At which strain along [110] under uniaxial stress does the transverse strain of Fe2Co3Cu3 (P-4m2) reach -0.29 %, within 0.06 %? Calculations with PET-OMat-S in UPET answer this. No setting other than -2, -1, +1 and +2 % can be run.

A first calculation at -2 % yields 0.58 %.

-1 % is run next, because the value is too high and a crystal that is stretched in one direction usually shrinks across it. It gives 0.30 %.

From a straight line through the last two runs, the estimate is +1.1 %. The run at +1 %, nearest to it, gives -0.30 %.

This lies close enough to the target of -0.29 %, and the search is complete after three runs.